Problem: find one of 12 crystals of space group R3m that contain nitrogen with a minimum optical phonon frequency of 88 cm⁻¹, allowing 3 cm⁻¹. Calculations use PBE in SIESTA, one candidate at a time.

For each candidate, the volume per atom from earlier calculations is:

```
candidate  volume per atom (Å³)
MgGeN2                     12.6
AlGaPN                     16.2
BaSrIN                     29.9
Al2PN                      15.4
InBN2                      10.9
ZnSiN2                     10.8
GeSnN2                     17.8
ScBN2                      10.1
MgSnN2                     14.9
ZnSnN2                     14.3
B2PN                        8.9
GaInN2                     14.2
```

The choice is guided by a trend seen in earlier results for crystals of space group R3m that contain nitrogen: a larger volume per atom mostly comes with a lower minimum optical phonon frequency.

We begin with InBN2 and obtain 143 cm⁻¹.

The value exceeds the target, so the choice moves to a larger volume per atom. AlGaPN (16.2 Å³) gives 116 cm⁻¹.

The result exceeds the target. We therefore choose GeSnN2, whose volume per atom is larger (17.8 Å³), and obtain 86 cm⁻¹.

The search therefore ends with this crystal.